Search over pressure for ZnCO3 (R-3c): the density should come to 4.623 g/cm³ within 0.030 g/cm³. Calculations: PBEsol, VASP. Runs are limited to 0, 5, 10, 15 and 20 GPa.

Run 1 at 0 GPa yields 4.455 g/cm³. The value so far is too low. Since pressure raises the density, the next setting is 10 GPa, which gives 4.767 g/cm³. A straight line through the last two runs reaches the target at about 5.4 GPa. Nearest available setting: 5 GPa, giving 4.620 g/cm³. This meets the target within the tolerance, and no further runs are needed.